**Identification of a crystal with the required Debye temperature among crystals that contain tantalum**

The search covers 14 crystals that contain tantalum, with a target Debye temperature of 565.0 K and a tolerance of 20.0 K. Calculations are made with PBE in the unnamed plane-wave code, one candidate at a time. The table below lists the volume per atom of every candidate, as obtained in earlier calculations.

| candidate | structure | volume per atom (Å³) |
|---|---|---|
| TaN | wurtzite | 13.130 |
| TaAlCu2 | P4mm | 14.236 |
| ZrTaN2 | P-3m1 | 11.704 |
| TaWMoN3 | R3 | 10.481 |
| YTaO4 | C2/c | 12.542 |
| TiTaN2 | R-3m | 10.201 |
| TaN | NiAs type | 10.736 |
| Ta4AsP3 | C2 | 16.302 |
| K2TaSbO6 | P4/mmm | 13.001 |
| TaNb5N6 | P-62m | 10.944 |
| TaAgS3 | R3c | 20.666 |
| TaN | rock salt | 10.770 |
| Li2TaAsO6 | R3 | 9.823 |
| Ta2VB6 | R-3m | 8.840 |

Earlier results for crystals that contain tantalum show that those with a larger volume per atom mostly have a lower Debye temperature. This is used to guide the choice of candidates.

The first candidate is TaAgS3, with a Debye temperature of 210.1 K. Too low. A smaller volume per atom is chosen next, that of TaN (wurtzite) (13.130 Å³), which yields 341.6 K. This is too low, so a crystal with a smaller volume per atom is taken next: Ta2VB6, with 8.840 Å³. It gives 735.9 K. From a straight line through the two latest results, a volume per atom of about 10.699 Å³ is expected. Of the remaining crystals, TaN (NiAs type) (10.736 Å³) is nearest, giving 565.3 K. The search among the crystals ends here, since this one fulfils the condition.